Our task is to find, among 12 crystals of four elements, a crystal whose minimum direct gap equals 1.160 eV within 0.100 eV. Calculations with r2SCAN+rVV10 in VASP are carried out for one candidate at a time. The volume per atom of each candidate is known from earlier calculations and is listed in the following table.

| candidate | structure | volume per atom (Å³) |
|---|---|---|
| ScGeBi3S7 | P3m1 | 24.04 |
| Li2MgSnS4 | Pc | 22.01 |
| ScTaSn2O6 | Pmm2 | 13.62 |
| AlB2AsN2 | Cm | 14.06 |
| HgSiPN | P3m1 | 17.11 |
| BeCdSeS | P3m1 | 20.81 |
| AlB2SbN2 | Cm | 15.83 |
| Ge8Te3Se4S | Pm | 25.15 |
| WMo2Te4Se2 | P3m1 | 24.70 |
| InGeSbTe4 | R3m | 30.42 |
| BaLaAlO4 | I4mm | 13.44 |
| AlIn2SbAs2 | Imm2 | 28.38 |

Among crystals of four elements, a larger volume per atom has mostly gone together with a smaller minimum direct gap in earlier results. We use this tendency to choose among the candidates. The first calculation, for BeCdSeS, yields a minimum direct gap of 1.489 eV. Since the value is too high, the next candidate should have a larger volume per atom. We choose Li2MgSnS4 (22.01 Å³), which gives 3.040 eV. Contrary to the guide, the value for Li2MgSnS4 departs from the target. The volume per atom does not account for everything, and the search is continued. Since the value is too high, the next candidate should have a larger volume per atom. We choose InGeSbTe4 (30.42 Å³), which gives 0.802 eV. A straight line through the last two results puts the target at a volume per atom of about 29.07 Å³. Of the remaining candidates, AlIn2SbAs2 comes nearest (28.38 Å³), and it gives 0.429 eV. For AlIn2SbAs2, the value moved away from the target rather than toward it. The volume per atom is therefore not the only factor, and the search goes on. Since the value is too low, the next candidate should have a smaller volume per atom. We choose WMo2Te4Se2 (24.70 Å³), which gives 0.607 eV. Since the value is too low, the next candidate should have a smaller volume per atom. We choose ScGeBi3S7 (24.04 Å³), which gives 1.159 eV. This meets the requirement, and the search is complete after six runs.